**Screening crystals that contain phosphorus for a target elastic constant C33**

This section follows a search through 10 crystals that contain phosphorus for an elastic constant C33 of 81.3 GPa, with a tolerance of 7.0 GPa, where each candidate was calculated in turn with PET-MAD-S 1.6 in UPET 0.3.1. For each candidate, the volume per atom is already known from previous calculations and is shown below.

| candidate | volume per atom (Å³) |
|---|---|
| Sc2PBr3 (P4/mmm) | 25.6 |
| Cs2Rb2PI (R-3m) | 54.3 |
| Al3SbPN (P3m1) | 19.2 |
| Al3GaInP5 (R3m) | 21.5 |
| AlIn2Sb2P (I-4m2) | 29.9 |
| In2AsP (I-42d) | 27.0 |
| InBSbP (P3m1) | 21.7 |
| AlBSbP (P3m1) | 19.5 |
| InBP2 (R3m) | 18.2 |
| VWPC (R3m) | 12.0 |

Among crystals that contain phosphorus, a larger volume per atom has mostly gone along with a lower elastic constant C33 in earlier results, which served as a guide in this search.

1. For Al3SbPN, the first candidate, the calculated elastic constant C33 is 188.7 GPa.
2. Since the result lies above the target, the next candidate has a larger volume per atom. It is AlIn2Sb2P, at 29.9 Å³, and it gives 73.0 GPa.
3. A linear estimate based on the last two results suggests a volume per atom of about 29.1 Å³. The nearest remaining candidate is In2AsP, at 27.0 Å³, with a result of 82.6 GPa.

This crystal meets the target within the tolerance and ends the search.